Effective hole mass among crystals of four elements

We search 9 crystals of four elements for an effective hole mass of 2.53 mₑ, within 0.10 mₑ, calculating one candidate at a time with PBE in VASP 6.6.1.

The table below lists the minimum direct gap of each candidate from earlier calculations.

```
candidate            minimum direct gap (eV)
Al2Ga3Sb2As3 (Imm2)                    0.330
Pb5Te2SeS2 (I4mm)                      0.677
LaLu2YO6 (Pm)                          3.537
ZrGeSn2O8 (I-4)                        1.955
Sc3In3B2N8 (P3m1)                      0.399
Mg2Zn2GeO5 (R3m)                       1.135
Zn3Cd5SeS7 (R3m)                       1.066
Al6SbAs4P (R3)                         1.450
ZrHf2SiS8 (Cm)                         1.186
```

Since earlier results for crystals of four elements mostly pair a larger minimum direct gap with a larger effective hole mass, the candidates are chosen accordingly.

Starting with Mg2Zn2GeO5, the result is 3.93 mₑ. This lies above the target. With its smaller minimum direct gap of 0.330 eV, Al2Ga3Sb2As3 is calculated next and gives 0.26 mₑ. A linear estimate from the last two results places the target near a minimum direct gap of 0.828 eV. The closest remaining candidate is Pb5Te2SeS2, at 0.677 eV, with 0.34 mₑ. The value is too low, so we turn to Zn3Cd5SeS7, whose minimum direct gap is larger at 1.066 eV. Its result is 0.37 mₑ. For the target of 2.53 mₑ, the computed values and the search rule place the required minimum direct gap between 1.066 eV and 1.135 eV. No remaining candidate has minimum direct gap in this range, so the search was stopped after four runs. The nearest value obtained was 3.93 mₑ, for Mg2Zn2GeO5.